Finding the share of S replaced by Se that gives AlGaS3 (Cm) a chosen volume per atom

This section describes a search for the share of S replaced by Se that brings the volume per atom of AlGaS3 (Cm) to 19.8 Å³, within a tolerance of 0.2 Å³. All runs used PET-OMAD-S in UPET. Only the settings 0, 33.3, 50, 83.3 and 100 % are accessible in these calculations.

The first run, at 100 %, gives 22.1 Å³. Because the first run was made at an extreme setting and its value came out too high, the search can move in one direction only. With 83.3 %, the result is 21.5 Å³. Fitting a straight line to the last two points gives an estimate of about 36 %. The next run is at the nearest available setting, 33.3 %, and gives 19.8 Å³. This is within the tolerance of the target, and the search ends here.